For IrRuSiGe (P4mm), we look for the biaxial strain in the (001) plane at which the in-plane stress comes to -1.41 GPa within 0.30 GPa. All runs use PBE and are done in GPAW. Runs can be done at -1, -0.5, +0.5 and +1 %, but not at any setting in between or beyond.

We start at -1 % and get -3.29 GPa. Physics helps here: more stretching needs more tensile stress. As the current value is too low, we move to +0.5 %. The result is 1.45 GPa.

From a straight line through the two latest results, the target should be reached at about -0.41 %. Running at -0.5 %, the nearest option, gives -1.58 GPa. That is close enough to the target of -1.41 GPa, so the search ends after three runs.